## Minimum direct gap of Zn4CdSeS4 (R3m) as a function of strain along [11-20] under uniaxial stress

Goal: find the strain along [11-20] under uniaxial stress at which the minimum direct gap of Zn4CdSeS4 (R3m) equals 1.27 eV to within 0.01 eV. Method: PBEsol calculations in VASP 6.6.1. The available settings are -3.6, -2.4, -1.2 and 0 %. Values between them cannot be run.

At 0 %, the first run gives 1.40 eV. The result of the first run, made at the edge of the range of settings, was above the target. This leaves settings on one side only. Of these, −1.2 % is run next, with the result 1.34 eV.

A linear estimate from the last two runs puts the target near −2.6 %. We use the closest available setting, −2.4 %. It gives 1.27 eV. This is within the tolerance, so the search ends.